Goal: an effective hole mass of 5.047 mₑ, with a tolerance of 0.050 mₑ. Candidates: 9 crystals of four elements. Method: r2SCAN+rVV10 in the unnamed plane-wave code, one crystal per run. All crystals were relaxed with rVV10 first. Earlier calculations give the minimum direct gap of each candidate:

| candidate | minimum direct gap (eV) |
|---|---|
| GeSnBi4Te8 (C2/m) | 0.6 |
| Pb4Te2SeS (Pm) | 0.8 |
| Pt2Sn2Se5S3 (Pm) | 1.2 |
| Ge3SnSe2S2 (Pm) | 1.4 |
| Sn4Te2SeS (Pm) | 0.9 |
| Ge4Te2SeS (Pm) | 0.9 |
| Ge6Sn2Te3Se5 (Pm) | 0.7 |
| GeBi2Te2S2 (R3m) | 0.7 |
| LiCoH4O4 (P-1) | 2.0 |

For crystals of four elements, a larger minimum direct gap has mostly come with a larger effective hole mass in earlier results, and the choice uses this.

A first run on Sn4Te2SeS returns an effective hole mass of 0.370 mₑ. Below target, so LiCoH4O4 is chosen for its larger minimum direct gap of 2.0 eV. It yields 5.077 mₑ. With this result, the crystal sought is identified.